### Finding the strain along [11-20] under uniaxial stress that gives ScAlO3 (R3c) a target volume per atom

The aim is to find the strain along [11-20] under uniaxial stress that brings the volume per atom of ScAlO3 (R3c) to 10.11 Å³, with a tolerance of 0.01 Å³. Runs were done with rigid-ion Morse in LAMMPS 22 Jul 2025. Runs can only be performed at the following settings: 0, +1.2, +2.4 and +3.6 %.

The initial run was done at 0 % and yields 10.04 Å³.

The value so far is too low. Since stretching a crystal usually gives it more volume, the next run uses +1.2 %, which gives 10.09 Å³.

The direction was correct but the step was too short. At +2.4 %, further along, 10.14 Å³ is obtained.

The closest result is 10.09 Å³, obtained with +1.2 %, and it is still outside the tolerance. The target of 10.11 Å³ lies between the results for +1.2 % and +2.4 %, which are neighbouring settings, so no further setting can be tried. Linear interpolation gives about +1.7 % as the point where the target would be reached.